Which crystal, of 13 crystals of four elements, reaches an effective electron mass of 1.298 mₑ, within 0.050 mₑ? Candidates are calculated singly with LDA in CP2K.

Known values of the band gap, from earlier calculations:

| candidate | structure | band gap (eV) |
|---|---|---|
| ZnCd2Br4F2 | Pmmm | 1.5 |
| Mg2ZnCdS4 | I-42m | 2.1 |
| TiCd2SnO6 | R3 | 2.2 |
| Al3InSb2As2 | Pm | 0.7 |
| NaY2FeO6 | R-3 | 0.8 |
| Al3GaSb2As2 | Cmm2 | 0.4 |
| Al2GaBN4 | Pmm2 | 2.7 |
| Zr2TiSi3O12 | P2 | 4.2 |
| KYSn2O6 | Amm2 | 1.6 |
| ScAlGaN3 | Cm | 3.1 |
| La2ZrZnO6 | R-3 | 3.9 |
| ScIn2BN4 | Cm | 0.7 |
| Mg2AlAgS4 | I-42m | 2.2 |

Among crystals of four elements, a larger band gap has mostly gone with a larger effective electron mass in earlier results. The choice follows this trend. The first candidate is ZnCd2Br4F2, with an effective electron mass of 0.255 mₑ. The last result is too low. A larger band gap points to La2ZrZnO6 (3.9 eV), which gives 1.266 mₑ. This is the crystal that was looked for, so the search ends.